We sought the thickness of a film with (110) faces at which the mean nearest-neighbour distance of GaCuS2 (I-42d) reaches 2.2507 Å, within 0.0010 Å, using r2SCAN calculations in VASP 6.6.1. Runs are available at 5.6, 7.5, 9.4 and 11.3 Å and at no other settings.

A calculation at 5.6 Å gives a value of 2.2283 Å. Since the first run was made at an extreme setting and the value obtained was too low, the remaining settings all lie on one side. Of these, 9.4 Å is the next, and it gives 2.2441 Å. The previous step fell short of the target while moving the right way. The next setting, 11.3 Å, gives 2.2513 Å. This lies within the tolerance, and the search ends here.

For completeness, the calculations are collected in the following table in chronological order.

```
thickness (Å)  mean nearest-neighbour distance (Å)
5.6                                         2.2283
9.4                                         2.2441
11.3                                        2.2513
```